Matching of a target mean nearest-neighbour distance within a set of crystals that contain cadmium

Calculations with PBEsol in GPAW are used to find, among 11 crystals that contain cadmium, a crystal whose mean nearest-neighbour distance equals 2.848 Å to within 0.040 Å. Only one candidate is calculated at a time. The following table gives the known mean atomic mass of each candidate.

| candidate | structure | mean atomic mass (u) |
|---|---|---|
| Li4CdAu2Sn | R3m | 81.6 |
| MgZn2CdTe4 | P3m1 | 97.2 |
| Li2InCd | Heusler | 60.3 |
| Cd2HgSe2S | I-4m2 | 102.6 |
| MgTi2CdO6 | R3 | 32.8 |
| KCdCO3F | P-6m2 | 32.9 |
| Li2CdCl4 | spinel | 38.3 |
| BaCdWMoO8 | I-4 | 54.8 |
| AlCd | Fd-3m | 69.7 |
| AlCd2AgTe4 | I-42m | 108.8 |
| Zn2CdHgS4 | P3m1 | 71.5 |

In earlier results for crystals that contain cadmium, the mean atomic mass and the mean nearest-neighbour distance mostly increase together. This relation, limited to crystals that contain cadmium, served as a guide in the search. The calculation for Li2CdCl4, chosen as the first candidate, gives 2.486 Å. This result is too low, so a crystal with a higher mean atomic mass is taken next: Li2InCd, with a mean atomic mass of 60.3 u. It gives 2.851 Å. This crystal is thus the one sought, and no further candidates were calculated. In total, two runs were made.